Among 14 films with (11-20) faces, we want one whose ionisation energy is 6.0 eV, within 0.1 eV. The ionisation energy comes from LDA calculations in VASP 6.6.1, one crystal at a time. We did not relax the structures with the same method. The relaxation was done before, with PBE. The table below shows the band gap for each candidate. These values come from earlier calculations.

```
candidate,crystal structure,film,band gap (eV)
CaMg2BiAs(11-20),–,"10 Å, As at the surface",0.6
KCaCO3F(11-20),P-6m2,7.7 Å,3.8
ScAlO3(11-20),R3c,7.6 Å,3.6
NaYO2(11-20),R-3m,6.8 Å,2.6
BeSnAs2(11-20),R3m,4.0 Å,0.8
LiBC(11-20),P6_3/mmc,6.9 Å,1.0
TiSi3C4(11-20),P3m1,6.3 Å,1.0
Pb2PF(11-20),R-3m,4.2 Å,1.0
Al2CS(11-20),P3m1,3.5 Å,1.7
GaAlN2(11-20),P3m1,7.9 Å,2.0
In2CS(11-20),R3m,11.5 Å,0.3
MgSnO3(11-20),R-3,10.7 Å,1.2
SiGe(11-20),P-3m1,"7.9 Å, H-capped",1.3
AlBN2(11-20),P3m1,8.6 Å,2.7
```

Earlier results for films with (11-20) faces show a pattern. Those with a larger band gap mostly have a higher ionisation energy. This guides our choice.

First we calculate SiGe(11-20). Its ionisation energy is 4.9 eV. This falls short. We try NaYO2(11-20), with a larger band gap of 2.6 eV. It gives 4.6 eV. Against the rule of thumb, NaYO2(11-20) moves us away from the target. The band gap is clearly not all that counts. The search continues. Since the result was below the target, I moved to KCaCO3F(11-20), with a larger band gap of 3.8 eV, and got 6.0 eV. This matches the target of 6.0 eV. The search ends here.